Which pressure brings the volume per atom of Ti2FeS4 (spinel) to 17.064 Å³, within 0.200 Å³? Calculations with PET-OMat-S, carried out in UPET 0.3.1, settle this. The available runs are limited to 0, 2, 4 and 6 GPa.

The search starts at 0 GPa, where the value is 17.921 Å³.

At this stage the value is too high. Because pressure lowers the volume per atom, the search moves to 4 GPa. The result is 16.746 Å³.

A linear estimate from the last two runs puts the target near 2.9 GPa. We run at 2 GPa, the closest available setting, and obtain 17.512 Å³.

The settings 2 GPa and 4 GPa are neighbours in the list of those available. The target of 17.064 Å³ lies between their results. Neither result falls within the tolerance. The closer of the two is 4 GPa, with 16.746 Å³. A straight line between the two results reaches the target at about 3.2 GPa.